The pressure that gives ZrHf4N5 (R-3m) a chosen density

The target is a density of 12.80 g/cm³ for ZrHf4N5 (R-3m), within 0.02 g/cm³. The setting to vary is pressure. Each run uses PET-OMat-S in UPET 0.3.1. The settings at which a calculation may be performed are restricted to 0, 3, 6 and 9 GPa.

Start at 0 GPa. The result is 12.36 g/cm³.

So far the result was too low. It is known that pressure raises the density. That pointed to 3 GPa as the next setting. The run gave 12.51 g/cm³.

A linear estimate from the last two runs points to about 8.8 GPa. The run at 9 GPa is the nearest possible. Its value is 12.79 g/cm³.

The target is met within the tolerance. That ends the search after three runs.